For RbCl (rock salt), the share of Rb replaced by Ag that gives a lattice parameter a of 5.72 Å, within 0.05 Å, is sought here with PBEsol in VASP. The accessible settings are limited to 0, 25, 50, 75 and 100 %, and no intermediate values can be run.

The first run, at 0 %, gives 6.54 Å. With the first run at the end of the available range and its result too high, all remaining candidates lie on one side. 25 % is tried next and gives 6.29 Å. Next, a linear estimate through the last two runs gives about 82 %, so the run is made at 75 %, the nearest available. It gives 5.72 Å. The search is complete, since this value is within the tolerance.

In order of execution, the runs discussed so far are summarized below.

| share replaced (%) | a (Å) |
|---|---|
| 0 | 6.54 |
| 25 | 6.29 |
| 75 | 5.72 |